### GaCuO2 (R-3m): setting the birefringence through the choice of strain along [0001] under uniaxial stress

I searched for the strain along [0001] under uniaxial stress that gives GaCuO2 (R-3m) a birefringence of -0.279, accepting a deviation of 0.001. All runs used PBEsol with VASP 6.6.1. No settings other than -0.8, 0, +0.8 and +1.6 % can be used for the runs.

At 0 %, the calculation gives -0.293. This falls short of the target. To find out which direction raises it, a second run at −0.8 % was made, giving -0.299. Linearly, the target would be reached at about +1.87 %. The nearest setting available is +1.6 %, and it yields -0.279. This lies within the tolerance, so the search ends here.

For reference, the table below lists all runs described above, in the order in which they were made.

| strain (%) | birefringence, extraordinary less ordinary index |
|---|---|
| 0 | −0.293 |
| −0.8 | −0.299 |
| 1.6 | −0.279 |